Adjusting pressure to bring BaLa3Sb3S (P-6m2) to a target minimum direct gap

Aim of these runs: find the pressure at which the minimum direct gap of BaLa3Sb3S (P-6m2) comes to 1.05 eV within 0.01 eV. Method: PBE, program: VASP. Runs are possible at 0, 1.5, 3 and 6 GPa only, so I have to work with those points.

I start at 0 GPa, which gives 1.10 eV. My first run was at one end of the range of settings, and its value came out too high. That leaves only settings on one side, so I ran 1.5 GPa next. It gives 1.09 eV. A straight line through the last two runs reaches the target at about 7.5 GPa. The nearest available setting is 6 GPa, which gives 0.98 eV. Drawing a straight line through the last two results, I expect the target near 3.1 GPa. I run the closest setting, 3 GPa, and get 1.05 eV. The result matches the target of 1.05 eV closely enough, so I end the search.